Finding the pressure at which TaNbO5 (C2/m) reaches a wanted volume per atom

At which pressure does the volume per atom of TaNbO5 (C2/m) reach 13.44 Å³, within 0.02 Å³? We answer this with PBEsol calculations in SIESTA. Runs can be performed at 0, 2, 4 and 6 GPa, but not at any intermediate setting.

At 0 GPa, the first result is 13.78 Å³. Given that pressure lowers the volume per atom, we step from a result that is too high to 2 GPa. There we find 13.66 Å³. By a linear estimate the target lies near 5.7 GPa. The nearest setting we can use is 6 GPa, which gives 13.43 Å³. This is within the tolerance, so the search ends here after three runs.